Tuning the density of LuGa2InO6 (P-3m1) by biaxial strain in the (0001) plane

LuGa2InO6 (P-3m1): vary biaxial strain in the (0001) plane until the density is 7.44 g/cm³ (tolerance 0.01 g/cm³). Calculated with PBE+D3 using CP2K 2026.2. Runs are available only at -3, -2, -1 and 0 %.

The first calculation, at 0 %, gives 7.21 g/cm³. Value so far is too low. Since stretching a crystal usually lowers its density, the next setting is −1 %, which gives 7.28 g/cm³.

Estimate by straight line: −3.3 %. Next run at −3 %: 7.44 g/cm³. The result is close enough to 7.44 g/cm³. Search ends.